At which strain along [010] under uniaxial stress does Ni3PtGe4 (Pm) attain a density of 9.820 g/cm³, within 0.006 g/cm³? The question was addressed by a series of PBEsol calculations in GPAW 26.7.0. No settings other than 0, +1.5, +3 and +4.5 % are accessible in the calculations.

The first run, at 0 %, gave 9.863 g/cm³.
As the result is too high and stretching a crystal usually lowers its density, the search was moved accordingly. With +1.5 %, 9.831 g/cm³ was obtained.
The last step went in the right direction but not far enough, so the next run was made further on, at +3 %. It gave 9.802 g/cm³.
No setting meets the target. The target of 9.820 g/cm³ lies between the results for the neighbouring settings +1.5 % and +3 %, but neither is within the tolerance. The closest result, 9.831 g/cm³, was obtained with +1.5 %. Linear interpolation between the two results reaches the target at about +2.1 %.